Out of 13 crystals of space group P-4m2, we look for a crystal whose band gap comes to 1.72 eV, allowing 0.07 eV. Its band gap is computed candidate by candidate with LDA in GPAW. It should be kept in mind that the geometries come from a prior relaxation with PBEsol. Below, the candidates are listed together with their mean atomic mass, which is already known.

| candidate | mean atomic mass (u) |
|---|---|
| Si2GeC | 35 |
| In2AsN | 80 |
| AlInAs2 | 73 |
| LuNbO4 | 55 |
| Al2SbP | 52 |
| Zr3SiO8 | 36 |
| GaAlP2 | 40 |
| Ge2SnPb | 118 |
| Mg3CdTe4 | 87 |
| Y2MnCoPb2 | 118 |
| CrCuTe2 | 93 |
| HfTiNi2Si2 | 67 |
| ZnBeS2 | 35 |

The choice of candidates is guided by what earlier results show for crystals of space group P-4m2, namely that those with a higher mean atomic mass mostly have a smaller band gap.

1. We start with HfTiNi2Si2, for which the calculation gives 0.75 eV.
2. Being below the target, the result points toward a lower mean atomic mass, so we calculate Zr3SiO8 (36 u) and find 1.71 eV.

With that, the search is over, since this crystal matches the target within the tolerance after two runs.